**Setting the pressure to reach a wanted lattice parameter a for CuSn (NiAs type)**

We want the pressure that brings the lattice parameter a of CuSn (NiAs type) to 4.0740 Å, with a tolerance of 0.0060 Å. To find it, we run calculations with PBEsol in VASP at several settings. For this exercise, a calculation can be done at 0, 3, 6 and 9 GPa, but not in between or beyond these values.

We start at 0 GPa. The result is 4.1194 Å. The current value is too high, and pressure usually shortens the lattice parameters. Both together point to 3 GPa as the next setting. Running it gives 4.0770 Å. The result falls within the tolerance, so the search is finished after two runs.